We wish to determine the strain along [110] under uniaxial stress that brings the transverse strain of AlSb (zinc blende) to 0.7 %, to within 0.1 %. The calculations are made in VASP 6.6.1 with PBE+D3. It should be kept in mind that runs are possible at -3, -1.5, +1.5 and +3 % and at no other settings.

At +3 %, the calculated value is -0.8 %. Our result is too low, and we use what is known to decide the next step. As a crystal that is stretched in one direction usually shrinks across it, the appropriate setting is +1.5 %. With it we obtain -0.4 %. A linear estimate from the last two runs places the target near -2.6 %. The closest setting we can use is -3 %, and there the result is 0.7 %. The result meets the target of 0.7 % within the tolerance, and no further runs are needed.